Search for a given minimum direct gap among crystals that contain lead

For 10 crystals that contain lead, the minimum direct gap is calculated successively with PBEsol in SIESTA until one is found with a value of 0.56 eV, within 0.10 eV. Previous calculations have established the mean nearest-neighbour distance of each candidate, and these values are summarized in the table.

| candidate | structure | mean nearest-neighbour distance (Å) |
|---|---|---|
| Hf2SnPb3O9 | Cm | 2.124 |
| HgPbS2 | P3m1 | 2.623 |
| MgSn2Pb3Te6 | C2/m | 3.106 |
| BaTi2PbO6 | P4/mmm | 2.134 |
| Pb3Te2S | I4/mmm | 3.050 |
| PbS | rock salt | 2.968 |
| MoSnPbO6 | P312 | 2.020 |
| SiPbF6 | R-3 | 1.812 |
| CaMoPb2O6 | Fm-3m | 2.142 |
| Ca2TiPbO6 | P4/mmm | 2.116 |

The choice of candidates rests on earlier findings for crystals that contain lead, according to which their mean nearest-neighbour distances and minimum direct gaps mostly vary in opposite directions.

Starting with SiPbF6, the calculated minimum direct gap amounts to 5.66 eV. Since the value exceeds the target, the search turns to a crystal with a larger mean nearest-neighbour distance, namely MgSn2Pb3Te6 (3.106 Å). The result is 0.60 eV. The value lies within the tolerance of the target, and the crystal sought has been identified after two runs.